# Dependence of the lattice parameter b of Si2Ge5C3 (Cm) on pressure

A search was made for the pressure that brought the lattice parameter b of Si2Ge5C3 (Cm) to 2.724 Å, within 0.004 Å, using calculations with PBEsol in GPAW. Only the settings 0, 4, 8 and 12 GPa were accessible to the calculations.

The first run, at 0 GPa, gave 2.808 Å. The current value was too high, and because pressure usually shortens the lattice parameters, the search turned to the side this implied. At 8 GPa the result was 2.758 Å. Drawing a straight line through the two most recent results gave an estimate of about 13.4 GPa. At 12 GPa, the nearest setting available, the value was 2.726 Å. This met the target of 2.724 Å within the tolerance, and no further runs were made.